# Selection of crystals of space group I-42m by Debye temperature

Among 9 crystals of space group I-42m, one is sought whose Debye temperature lies within 6.0 K of 222.3 K. Candidates are calculated one after the other, using SevenNet-0 in SevenNet.

The volumes per atom of the candidates come from earlier calculations. They are as follows.

\begin{tabular}{lr}
\hline
candidate & volume per atom (Å³) \\
\hline
Li2HgSiTe4 & 30.953 \\
Li2CdSnS4 & 23.278 \\
Zn2InAgSe4 & 26.279 \\
ZnAg2PbS4 & 24.339 \\
Zr3HfS8 & 20.703 \\
Au2HgSiTe4 & 32.011 \\
Mg2GaAgS4 & 22.695 \\
ZnAg2SiS4 & 21.349 \\
Zn2GaAgS4 & 21.176 \\
\hline
\end{tabular}

Among crystals of space group I-42m, those with a larger volume per atom mostly have a lower Debye temperature. The search uses this as a guide.

The first candidate is Zn2InAgSe4. Its Debye temperature comes out at 183.9 K. Below the target. The search turns to ZnAg2PbS4, whose volume per atom is 24.339 Å³, a smaller value. Its result is 134.4 K. The run for ZnAg2PbS4 went the wrong way. The volume per atom evidently does not settle the outcome by itself. Since the value falls short of the target, the search moves to Zr3HfS8, whose volume per atom of 20.703 Å³ is smaller. Its result is 243.5 K. A straight line through the last two results puts the target at a volume per atom of about 21.410 Å³. Of the candidates left, ZnAg2SiS4 comes nearest, with 21.349 Å³. It gives 221.8 K. This crystal is the one sought. The search ends.